Finding the strain along [100] under uniaxial stress at which Cd5HgTe3Se3 (Cm) attains a chosen volume per atom

At what strain along [100] under uniaxial stress does Cd5HgTe3Se3 (Cm) reach a volume per atom of 30.578 Å³, within 0.006 Å³? I addressed this with a series of LDA calculations in CP2K 2026.2. Calculations can be carried out only at the following settings: -0.5, 0, +0.5 and +1 %.

The initial calculation at -0.5 % resulted in 30.534 Å³. It is known that stretching a crystal usually gives it more volume. As my value so far was too low, I moved to 0 %, where the calculation gave 30.574 Å³. This meets the target: at 0 % the value is 30.574 Å³, reached after two runs.